Searching crystals of space group Cm for a crystal with a target band gap

I wanted to find which of 12 crystals of space group Cm has a band gap of 3.0 eV, within 0.1 eV, calculating the band gap for one candidate at a time with PW91 in GPAW. The geometries come from a prior relaxation with PBE.

I list the candidates with their mean atomic mass, which was available before the search.

<table>
<tr><th>candidate</th><th>mean atomic mass (u)</th></tr>
<tr><td>AlGa2InAs4</td><td>72.6</td></tr>
<tr><td>Ga3InO6</td><td>42.0</td></tr>
<tr><td>Ga2Ni3Sn2</td><td>79.0</td></tr>
<tr><td>Ga5As2PN2</td><td>55.7</td></tr>
<tr><td>LiCNO</td><td>12.2</td></tr>
<tr><td>Al6Ga2P7N</td><td>33.3</td></tr>
<tr><td>ScAl2GaN4</td><td>28.1</td></tr>
<tr><td>YAlGa2N4</td><td>38.9</td></tr>
<tr><td>AlIn5P2N4</td><td>59.9</td></tr>
<tr><td>AlGa2InSb4</td><td>96.0</td></tr>
<tr><td>AlGa2InP4</td><td>50.6</td></tr>
<tr><td>ScAlGa2N4</td><td>33.4</td></tr>
</table>

Earlier results for crystals of space group Cm show that those with a higher mean atomic mass mostly have a smaller band gap. I use this to guide the choice. Starting candidate: AlGa2InAs4, result 0.0 eV. Since the value falls short of the target, I took ScAl2GaN4, whose mean atomic mass is lower at 28.1 u. The result was 3.0 eV. With this result inside the tolerance, I have found the crystal, after two runs.